### Finding the right pressure for the mean nearest-neighbour distance of ZrMoN2 (P-6m2)

For ZrMoN2 (P-6m2), we want a mean nearest-neighbour distance of 2.1708 Å (within 0.0010 Å) and ask which pressure gives it. Calculations with PBEsol in Quantum ESPRESSO were used to find out. Our choice was restricted to the settings we could actually run, which were 0, 2.5, 5, 7.5 and 10 GPa.

The run at 10 GPa comes out at 2.1562 Å.

Our current value is too low. From physics we expect that pressure usually brings the atoms closer together. Following that, we chose 5 GPa, and it gave 2.1660 Å.

Drawing a straight line through the last two results puts the target near 2.6 GPa, so we ran the closest available setting, 2.5 GPa, and got 2.1711 Å.

This is close enough to 2.1708 Å, and we are done after three runs.